Out of 12 selenium-doped crystals, we wanted the one whose change in volume per atom is 3.716 %, give or take 0.300 %. Each candidate was calculated in turn with r2SCAN, using the unnamed plane-wave code. Previous calculations provide the distance to the site's neighbours of all candidates, as follows:

<table>
<tr><th>candidate</th><th>crystal structure</th><th>defect</th><th>mean distance to neighbours (Å)</th></tr>
<tr><td>AlInBiP</td><td>Pm</td><td>Se-doped, cell of 32 atoms</td><td>2.7137</td></tr>
<tr><td>Ti4Bi2O11</td><td>C2/m</td><td>Se-doped, cell of 34 atoms</td><td>2.5099</td></tr>
<tr><td>Ba2IrO4</td><td>I4/mmm</td><td>Se-doped, cell of 35 atoms</td><td>2.4254</td></tr>
<tr><td>LiNbO3</td><td>R-3</td><td>Se-doped, cell of 40 atoms</td><td>2.5455</td></tr>
<tr><td>Zn3P2</td><td>P4_2/nmc</td><td>Se-doped, cell of 40 atoms</td><td>2.4730</td></tr>
<tr><td>MgTe</td><td>NiAs type</td><td>Se-doped, cell of 48 atoms</td><td>2.8492</td></tr>
<tr><td>TiO2</td><td>Pnma</td><td>Se-doped, cell of 24 atoms</td><td>2.4614</td></tr>
<tr><td>CaSnO3</td><td>R-3</td><td>Se-doped, cell of 40 atoms</td><td>2.5976</td></tr>
<tr><td>VAg3Te4</td><td>P-43m</td><td>Se-doped, cell of 32 atoms</td><td>2.5456</td></tr>
<tr><td>SrCu4As2</td><td>R-3m</td><td>Se-doped, cell of 28 atoms</td><td>2.5083</td></tr>
<tr><td>NbGaO4</td><td>C2/m</td><td>Se-doped, cell of 36 atoms</td><td>2.3622</td></tr>
<tr><td>MgSiO3</td><td>Pnma</td><td>Se-doped, cell of 40 atoms</td><td>2.2801</td></tr>
</table>

A helpful pattern from earlier work on selenium-doped crystals is that those with a larger distance to the site's neighbours mostly have a smaller change in volume per atom. We can use that to decide which candidate to try. Starting with Se-doped Ti4Bi2O11, the calculated change in volume per atom is 7.507 %. The value is too high. Going to a larger distance to the site's neighbours leads to Se-doped AlInBiP at 2.7137 Å, which gives −1.879 %. From a linear estimate based on the last two results, a distance to the site's neighbours of about 2.5922 Å is needed. Among the remaining crystals Se-doped CaSnO3, at 2.5976 Å, is nearest to that. It gives 3.519 %. That is close enough to 3.716 %, so the search stops with this crystal.